r2SCAN calculations in the unnamed plane-wave code, one candidate at a time, are used to find which of 13 crystals of four elements reaches an effective hole mass of 1.6 mₑ within 0.1 mₑ. The band gap of each candidate is known from earlier calculations, as listed below.

```
candidate            band gap (eV)
Cs2Pb2I5Br (I4/mmm)           1.73
Cd3Hg2SeS4 (I-4m2)            0.50
ZnCd2Se2S (I-4m2)             1.32
Sc3GaInN5 (R3m)               1.50
YSc2GaN4 (I4/mmm)             0.90
CuSeCN (R3m)                  2.16
Zn2Ge2Sb3P (C2)               0.43
MgZn2PbTe4 (P-4m2)            1.06
Zn2AlAgSe4 (I-42m)            1.66
HfZn2SiO6 (R3)                4.18
LiGa2AgSe4 (I-4)              1.78
ZrSiGe2O8 (C2/m)              3.02
Cs3SnPb2Br9 (P-3m1)           1.52
```

Earlier results show that crystals of four elements with a larger band gap mostly have a larger effective hole mass. The selection follows this trend.

The calculation begins with ZnCd2Se2S and yields 0.3 mₑ. This is too low, so a crystal with a larger band gap follows: ZrSiGe2O8 (3.02 eV), giving 1.6 mₑ. This crystal meets the target of 1.6 mₑ, ending the search after two runs.